Using VASP with PBEsol, candidates among 13 crystals of four elements are calculated one by one until one has a band gap of 3.7 eV, within 0.2 eV. Geometries come from an earlier relaxation with PBE.

Known mean atomic masses of the candidates:

```
candidate             mean atomic mass (u)
CsCa2Nb3O10 (P4/mmm)                  40.7
Sr2AgAuBi2 (P-6m2)                   149.7
La2ScAlO6 (R-3)                       44.6
Zr2SiGeO8 (I-4)                       34.3
Co3NiSi3Ge (R3)                       49.0
Au4SiPbP4 (Amm2)                     114.7
MgCuSn2H6 (Amm2)                      33.1
Cs5AgSeS2 (Cm)                       101.7
Ge2SnTeSe2 (P3m1)                     91.6
ZrHfGe2O8 (I-4)                       45.2
HfGeN2O (Cm)                          59.0
Zr2SiPbO8 (I-4)                       45.5
NiCuIrRu (Pmm2)                      103.9
```

Choice of candidate uses a trend from earlier results: among crystals of four elements, those with a higher mean atomic mass mostly have a smaller band gap. Beginning with La2ScAlO6 gives 4.3 eV. Since the value is too high, a crystal with a higher mean atomic mass is chosen next. This is HfGeN2O, with 59.0 u, and it gives 2.3 eV. By a straight-line estimate the target lies at a mean atomic mass of about 48.9 u. Next is Co3NiSi3Ge (49.0 u), the closest left: 0.0 eV. The rule of thumb fails for Co3NiSi3Ge: its result lies further off. The mean atomic mass is only a rough guide. To bring the value up, ZrHfGe2O8 is chosen (mean atomic mass 45.2 u, lower). Result: 3.8 eV. This is the crystal that was looked for, so the search stops here.